For MoO3 (single layer), the biaxial strain in its plane is varied until the band gap is 1.510 eV within 0.030 eV. All runs use PBE in SIESTA. The available settings are limited to -1.6, -0.8, 0, +0.8 and +1.6 %.

At 0 % the result is 1.667 eV. Too high. With one run the direction is unknown, so a second run is made at +1.6 %: 1.912 eV. A linear estimate through the last two results gives about -1.03 %. Nearest available is -0.8 %: 1.530 eV. This is within the tolerance. The search is complete after three runs.